The aim is to identify which of 15 crystals of space group P4_2/mnm has a band gap of 2.56 eV within 0.30 eV. Candidates are calculated one after another with GLLB-SC in GPAW 26.7.0. Prior to these calculations, all structures were relaxed with r2SCAN.

The following table gives the known mean atomic mass of every candidate.

| candidate | mean atomic mass (u) |
|---|---|
| AlAs | 51.0 |
| AlSb | 74.4 |
| AlN | 20.5 |
| ZnO | 40.7 |
| BeO | 12.5 |
| GaN | 41.9 |
| CdO | 64.2 |
| HfO2 | 70.2 |
| In3Ru | 111.4 |
| AlP | 29.0 |
| BeS | 20.5 |
| BeSe | 44.0 |
| ZnS | 48.7 |
| Ga3Ru | 77.6 |
| MgTe | 76.0 |

The choice of candidates is guided by earlier results for crystals of space group P4_2/mnm, in which a higher mean atomic mass mostly goes with a smaller band gap.

The search starts with GaN, which gives 3.23 eV. A higher mean atomic mass is sought in the next candidate because the last result lies above the target. This leads to AlAs, with 51.0 u, which gives 2.56 eV. With this result inside the tolerance, the crystal is identified as the one sought, after two runs.